For TaNb3CN3 (Pmm2), where does the transverse strain hit 0.23 %, to within 0.02 %, as we vary the strain along [001] under uniaxial stress? We find out with PBE in CP2K. Keep in mind, though, that runs are possible at -1, -0.5, +0.5 and +1 % and nowhere in between.

Beginning at +0.5 %, the result is -0.11 %.

What we have so far is too low. Physics helps here: a crystal that is stretched in one direction usually shrinks across it. Following that, the next setting is -0.5 %, and it gives 0.11 %.

From the last two runs, a straight line suggests about -1.05 %. So -1 % is next, being the nearest we have, and it comes out at 0.23 %.

That is close enough, and with three runs made the search is finished.